Search over strain along [001] under uniaxial stress for a given uniaxial stress of HfTa4C5 (Immm)

The aim is to find the strain along [001] under uniaxial stress at which the uniaxial stress of HfTa4C5 (Immm) reaches 4.508 GPa, to within 0.500 GPa. This is answered with PBE calculations in GPAW 26.7.0. Runs may be carried out at -1, -0.5, +0.5 and +1 %, and at no other settings.

Run one is made at +0.5 % and gives 2.365 GPa.

The value so far is too low. Since more stretching needs more tensile stress, the next setting lies on the side this indicates, and +1 % gives 4.717 GPa.

The target is reached to within tolerance, and the search ends.

If the runs are interpolated, 4.508 GPa itself would be reached at about +0.956 %.